This page tracks a search among 12 crystals of space group I-4m2. The goal is a transverse speed of sound of 4.9 km/s, give or take 0.1 km/s. Candidates are calculated one by one with PBEsol in VASP 6.6.1. For all candidates, the mean atomic mass is known in advance:

| candidate | mean atomic mass (u) |
|---|---|
| Al3Sb2P | 59 |
| Al2BAs2P | 41 |
| TiSi2SnO8 | 29 |
| AlIn2AsP2 | 66 |
| In2AgAsSe2 | 95 |
| ScTaSiGeO8 | 38 |
| Cd2HgSe3 | 110 |
| AlIn2AsN2 | 60 |
| TiSiO4 | 23 |
| MgZn2Se3 | 65 |
| AlGa2SbAs2 | 73 |
| Ga3SbAs2 | 80 |

We pick candidates using earlier results for crystals of space group I-4m2. In that group, a higher mean atomic mass mostly means a lower transverse speed of sound.

We start with TiSi2SnO8. The result is 4.5 km/s. This is too low. So we pick a crystal with a lower mean atomic mass: TiSiO4, at 23 u. It gives 4.9 km/s. We have our crystal. TiSiO4 yields 4.9 km/s, within range of 4.9 km/s, after two runs.